At which thickness of a film with (101) faces does the work function of W2B (I4/mcm) come to 4.238 eV, to within 0.020 eV? This question is addressed through r2SCAN calculations carried out in GPAW. Calculations can be carried out only at the following settings: 3.6, 5.4, 7.2 and 9 Å.

The initial run was made at 9 Å and produced 4.338 eV. The first run used the setting at one end of the range, and its value came out too high. That leaves only the settings on one side, so 5.4 Å is tried next. It gives 4.234 eV. This value agrees with the target of 4.238 eV within the tolerance, and the search ends here.